For In2O3 (R-3c), we search for the share of In replaced by Ti that gives a volume per atom of 10.888 Å³, within 0.100 Å³, using PBEsol as implemented in Quantum ESPRESSO 7.5. We compute this quantity only at 0, 25, 50, 75 and 100 %.

A first calculation at 50 % gives 11.385 Å³. This lies above the target, and one point cannot show how the value changes, so a second run follows at 75 %. It gives 10.938 Å³. This run satisfies the tolerance and completes the search.